### Determination of the share of Ir replaced by Rh required for a target Debye temperature in AlIr (CsCl type)

Calculations at the PBEsol level with VASP were used to find the share of Ir replaced by Rh for which the Debye temperature of AlIr (CsCl type) equals 404.7 K to within 5.0 K. The search is limited to the values 0, 25, 50, 75 and 100 %, at which calculations can be performed.

At 25 %, a value of 432.2 K was obtained. The first result is above the target, so a second point at 75 % was calculated to find the direction of change. A value of 463.7 K was obtained. A step in the opposite direction, to 0 %, was taken because the previous one had increased the deviation. This gave 407.9 K. The deviation from the target of 404.7 K is smaller than the tolerance, and the search was stopped at this point.